The share of O replaced by S needed for a given volume per atom of ZrTi3O8 (Cmmm)

To find the share of O replaced by S at which ZrTi3O8 (Cmmm) has a volume per atom of 20.970 Å³ within 0.500 Å³, runs at several settings are calculated with PBE in Quantum ESPRESSO. Calculations are available only at 0, 25, 62.5, 75 and 100 %.

At 25 %, the first calculation gives 13.129 Å³. This is below the target. One run does not show which way to go, so a second run is made at 0 %. It gives 11.258 Å³. The last step went the wrong way, so the next run is at 62.5 %, on the other side. It gives 17.968 Å³. The last two runs, joined by a straight line, point to about 90 %. The nearest setting on offer is 100 %. It gives 20.709 Å³. This meets the target of 20.970 Å³ within the tolerance, which ends the search.